The question addressed here is at which biaxial strain in the (0001) plane the in-plane stress of Ti3AlC2 (P6_3/mmc) equals -4.51 GPa to within 0.40 GPa. Calculations with PBEsol in SIESTA are used to answer it. The available runs are restricted to the settings -1, -0.5, +0.5 and +1 %.

At +1 %, the first run yields 4.05 GPa. It is known that more stretching needs more tensile stress. With the present value too high, the appropriate next setting is +0.5 %, and it gives 2.11 GPa.

Drawing a straight line through the two most recent results gives about -1.21 % for the target. The run at -1 %, the nearest available setting, gives -4.26 GPa. With -4.26 GPa at -1 %, the target of -4.51 GPa is met. In total, three runs were needed.